**Screening crystals that contain silicon by density**

Which of 13 crystals that contain silicon comes to a density of 6.61 g/cm³, within 0.20 g/cm³, is found by calculating the candidates one after another with PBE in the unnamed code. To guide the choice, the table below gives the mean atomic mass of each candidate, which is known in advance.

| candidate | structure | mean atomic mass (u) |
|---|---|---|
| Mg2Si3 | P-3m1 | 27 |
| K3ScSi | Pm-3m | 38 |
| RuSi | P2_13 | 65 |
| Si2F | P6/mmm | 25 |
| YRu3Si | Pm-3m | 84 |
| Si2O | I4/mmm | 24 |
| Ca9Mg2Si5 | P1 | 34 |
| Si4Sn | P4/mmm | 46 |
| SiGe2N2 | P4/mbm | 40 |
| SiGe2 | P6/mmm | 58 |
| Si3GeO8 | Cmmm | 24 |
| AlSi2N | P4/mmm | 24 |
| ScSi2 | P6/mmm | 34 |

For crystals that contain silicon, earlier results suggest a useful rule: where the mean atomic mass is higher, the density is mostly higher too. This helps decide which candidate to try.

For Si2O, tried first, the density is 2.52 g/cm³. To bring the value up toward the target, we take SiGe2, with a higher mean atomic mass of 58 u. Its result is 5.35 g/cm³. Since the value falls short, the search moves to RuSi, whose mean atomic mass of 65 u is higher. It gives 8.08 g/cm³. No crystal turns up at the end of this search. What the calculations have shown, combined with the rule used to pick candidates, is that the right mean atomic mass should fall between 58 u and 65 u. None of the candidates still untested has a value in that interval. Among the three runs carried out, SiGe2 came nearest, at 5.35 g/cm³.